# Finding a match in minimum direct gap among crystals of four elements

The goal is to find, among 13 crystals of four elements, a crystal whose minimum direct gap is 1.6 eV to within 0.1 eV. The minimum direct gap was computed with HSEsol in VASP 6.6.1, candidate by candidate. The crystal structures were relaxed beforehand with a different method, PBEsol. The table lists the mean atomic mass of each candidate, which was known beforehand:

```
candidate  structure  mean atomic mass (u)
K2ZrSb2S6        P-3                    55
AlGaInAs3       Imm2                    73
ZnCdHgTe3       P3m1                   127
CaZrAl2O6     P4/mmm                    28
Sr2TiSnO6       Amm2                    44
Zr2HfTiO8       C222                    45
Lu2GaInO6      P-6m2                    63
TiRuBi2O6        R-3                    66
Ba2LaNbO6      Fm-3m                    60
Li2NbSbO6     P4/mmm                    32
NaTi2BiO6       P4mm                    42
LaTaN2O         Fmmm                    73
Ga2CuAuO4      P-6m2                    58
```

Looking at earlier results for crystals of four elements, those with a higher mean atomic mass tend to have a smaller minimum direct gap. I used that to pick candidates. First up: Ba2LaNbO6, with a minimum direct gap of 4.5 eV. That's too high, so next is a crystal with a higher mean atomic mass: ZnCdHgTe3, at 127 u. It gives 0.9 eV. That's too low, so next is a crystal with a lower mean atomic mass: AlGaInAs3, at 73 u. It gives 1.2 eV. The value falls short, so the search moves to a lower mean atomic mass. TiRuBi2O6, with 66 u, comes out at 1.6 eV. This crystal fits 1.6 eV, which means the search is over after four runs.